## Pressure and the Fermi velocity of PdTe2 (CdI2 type)

The task is to find the pressure at which the Fermi velocity of PdTe2 (CdI2 type) reaches 7.07 ×10⁵ m/s, within 0.02 ×10⁵ m/s. PBEsol calculations in the unnamed code provide the answer. The available runs cover 0, 1, 2 and 3 GPa and no settings in between.

At 0 GPa, the first run yields 6.66 ×10⁵ m/s. Because the first run sits at an end of the range and falls short, the search continues on the one remaining side. Setting 2 GPa follows and yields 6.93 ×10⁵ m/s.

The straight line through the two latest runs hits the target at about 3.0 GPa. We take 3 GPa, the nearest setting, and obtain 7.07 ×10⁵ m/s. That result meets the tolerance, and the search ends after three runs.